# Searching crystals of two elements for a given density of states near the Fermi level

Among 11 crystals of two elements, the search looks for one with a density of states near the Fermi level of 0.593 states/eV per atom (within 0.010 states/eV per atom). Each candidate is calculated separately with mBEEF in VASP. The geometries were not relaxed with the method used for the values here, but with PBEsol.

For every candidate, the mean atomic mass is already known. It is given in the following table.

```
candidate,structure,mean atomic mass (u)
Fe3Sn,P6_3/mmc,71.6
MnPt5,Cmmm,171.7
FeNi,P4/mmm,57.3
MnPd5,Cmmm,97.8
CoNi,P4/mmm,58.8
Al2Ru5,R-3m,79.9
Co3Mo,P6_3/mmc,68.2
MnAl,P4/mmm,41.0
Nb2Co7,C2/m,66.5
Al2Fe5,R-3m,47.6
YCo2,cubic Laves,68.9
```

The choice of candidates is guided by earlier results for crystals of two elements. In these, a higher mean atomic mass has mostly come with a higher density of states near the Fermi level.

The search begins with MnPt5, which gives 0.830 states/eV per atom. That is above the target. The next candidate therefore has a lower mean atomic mass: Al2Ru5, at 79.9 u, which gives 0.675 states/eV per atom. To bring the result down, the search picks a crystal with a lower mean atomic mass: CoNi (58.8 u). It gives 0.629 states/eV per atom. Drawing a straight line through the last two points gives a mean atomic mass of roughly 42.3 u for the target, and the nearest remaining candidate, MnAl (41.0 u), yields 0.488 states/eV per atom. A linear estimate from the last two results places the target near a mean atomic mass of 54.3 u. The closest remaining candidate is FeNi, at 57.3 u. It gives 0.590 states/eV per atom. This is the crystal that was looked for, found after five runs.